Task: find the biaxial strain in the (100) plane at which GaAl3N4 (I-42m) has a transverse speed of sound of 5.201 km/s (tolerance 0.020 km/s). Calculations are run with PBEsol in Quantum ESPRESSO. No settings other than -4.5, -3, -1.5 and 0 % can be run.

A first run at 0 % gives 5.374 km/s. Since the first run, at the outermost setting, came out too high, the search is confined to the settings on one side of it. The next run, at -1.5 %, gave 5.320 km/s. The linear estimate is about -4.8 %. Nearest setting: -4.5 %. Result: 4.971 km/s. A straight line through the last two runs reaches the target at about -2.5 %. The nearest available setting, -3 %, gives 5.194 km/s. This is within the tolerance, and the search ends.